Using PBEsol in Quantum ESPRESSO, we look for the share of Cd replaced by Zn at which the Grüneisen parameter of CdTe (zinc blende) equals 0.848 to within 0.010. Keep in mind that calculations are available only at 0, 25, 50, 75 and 100 %, so the answer has to be one of these settings.

Starting at 50 %, we find 0.722. The result falls short of the target. A second point is needed to see the trend, and at 25 % we find 0.624. Drawing a straight line through the last two results, we expect the target at about 82 %. The nearest setting we can use is 75 %, and it gives 0.818. Since the last step helped but did not reach the target, we push on to 100 % and get 0.847. That is within the tolerance, which ends the search after four runs.